Finding the biaxial strain in its plane that gives NbSeS (single layer) a target mean nearest-neighbour distance

At which biaxial strain in its plane does the mean nearest-neighbour distance of NbSeS (single layer) come to 2.5078 Å, within 0.0020 Å? Calculations with LDA in VASP answer this. No values are stored for settings other than -3, -1.5, 0, +1.5 and +3 %.

A first calculation at 0 % yields 2.4966 Å.

The value so far is too low. Since stretching a crystal usually moves its atoms apart, the next run uses +1.5 %, which gives 2.5075 Å. This is within the tolerance, so the search ends here.